TaWMo2S8 (Pmm2): adjusting strain along [001] under uniaxial stress to reach a given mean nearest-neighbour distance

This entry determines, by PBE+D3(BJ) calculations in VASP, the strain along [001] under uniaxial stress at which TaWMo2S8 (Pmm2) attains a mean nearest-neighbour distance of 2.4074 Å within 0.0005 Å. I can only run calculations at the following settings: -1.6, -0.8, 0, +0.8 and +1.6 %.

Beginning with 0 %, I get 2.4109 Å. With the value too high at this point, I use the fact that stretching a crystal usually moves its atoms apart. Accordingly I run −0.8 % next, which gives 2.4076 Å. This meets the target of 2.4074 Å within the tolerance, so no further run is needed.